Minimum direct gap of films with (101) faces: locating a target value

Among 8 films with (101) faces, we look for one with a minimum direct gap of 3.35 eV, to within 0.08 eV. Candidates are calculated one after another with PBEsol in the unnamed code. From earlier calculations, the mean nearest-neighbour distance of every candidate is known. The values are:

| candidate | crystal structure | film | mean nearest-neighbour distance (Å) |
|---|---|---|---|
| LaZnPO(101) | P4/nmm | 3.6 Å | 2.2712 |
| ZnGa2S4(101) | I-42m | 18.6 Å | 2.2584 |
| TeO2(101) | P4_12_12 | 12.2 Å | 1.9081 |
| ZrSO(101) | P4/nmm | 9.3 Å | 2.2616 |
| Ge3S2O4(101) | – | 7 Å, S at the surface | 1.9476 |
| NaMgAs(101) | P4/nmm | 11.2 Å | 2.7450 |
| TiO2(101) | I4_1/amd | 3.5 Å | 1.8287 |
| SrCu2S2(101) | I4/mmm | 10.7 Å | 2.4249 |

Within films with (101) faces, earlier results show that candidates with a larger mean nearest-neighbour distance mostly have a smaller minimum direct gap. The next candidate is chosen accordingly.

1. The search begins with ZnGa2S4(101), which gives 1.86 eV.
2. Since the value is below the target, we move to a smaller mean nearest-neighbour distance and take TiO2(101), whose mean nearest-neighbour distance is 1.8287 Å. The result is 3.40 eV.

This crystal meets the target 3.35 eV within the tolerance, so it is the one sought. The search ends after two runs.